### A chosen lattice parameter c for TaVO5 (I4mm), reached by varying the pressure

The aim is to find the pressure at which TaVO5 (I4mm) has a lattice parameter c of 9.0384 Å, to within 0.0100 Å. The runs use PET-MAD-S 1.6+D3(BJ) in UPET. Keep in mind that runs are restricted to 0, 2, 4 and 6 GPa.

A first run at 6 GPa comes out at 8.8615 Å.

So far the result is too low. We know that pressure usually shortens the lattice parameters. That points to 2 GPa, which gives 9.0345 Å.

Good enough. The search is finished.